Screening of crystals of space group P3m1 with respect to maximum zone-centre phonon frequency without LO shift

For a set of 16 crystals of space group P3m1, a candidate with a maximum zone-centre phonon frequency without LO shift of 221.3 cm⁻¹, within 20.0 cm⁻¹, was sought. The calculations were performed with SevenNet and SevenNet-l3i5, one candidate at a time. The candidates are listed below together with their known mean atomic mass.

```
candidate    mean atomic mass (u)
AlGa2Sb2As                  80.81
Cu2SeS                      59.53
CdZnS2                      60.48
MgCd3Sn2O6                  57.91
Ti3V3Al2C4                  33.20
Ge3Sn                       84.15
LuScBi2O6                   73.39
Hf3W3Si2C4                  99.27
ZrHfSiN3                    56.64
Y2Sc3AlN6                   35.31
InCoAu2                    141.92
In2Cu9Au                    83.21
MgZn2CdSe4                  72.92
Zn2CdHg3Se6                109.90
MgZnSn2O4                   48.89
Ti3Nb3Si2C4                 43.88
```

Among crystals of space group P3m1, a higher mean atomic mass has been found in earlier results to go mostly with a lower maximum zone-centre phonon frequency without LO shift, and the selection was guided accordingly.

The search was started with LuScBi2O6, giving 514.8 cm⁻¹. Since the value exceeded the target, Hf3W3Si2C4, with a higher mean atomic mass of 99.27 u, was calculated next, yielding 587.4 cm⁻¹. The value for Hf3W3Si2C4 runs against the assumed trend and lies further from the target, which shows that more than the mean atomic mass is involved. Further candidates were considered. As the value was too high, InCoAu2 was taken next because of its higher mean atomic mass of 141.92 u. A value of 202.7 cm⁻¹ was obtained. This crystal matches the target of 221.3 cm⁻¹ within the tolerance and was accordingly taken as the result of the search.